**Choosing the pressure that gives ZrVSe2S2 (P-3m1) a target lattice parameter c**

The task: find the pressure at which ZrVSe2S2 (P-3m1) has a lattice parameter c of 11.49 Å, give or take 0.03 Å. Each trial is a rev-vdW-DF2 calculation run in VASP. For this exercise, a calculation can be done at 0, 1, 2 and 3 GPa, but not in between or beyond these values.

The first run, at 0 GPa, gives 11.78 Å. The current value is too high, and pressure usually shortens the lattice parameters. Both together point to 1 GPa as the next setting. Running it gives 11.58 Å. We moved in the right direction, just not far enough. The next run, at 3 GPa, gives 11.32 Å. Using a linear estimate through the last two points gives about 1.7 GPa. The nearest setting is 2 GPa, and there the value is 11.43 Å. The target of 11.49 Å lies between the results for 1 GPa and 2 GPa, which are neighbours among the available settings, but neither result is within the tolerance. The closest is 2 GPa, with 11.43 Å. A straight line between the two results would reach the target at about 1.6 GPa.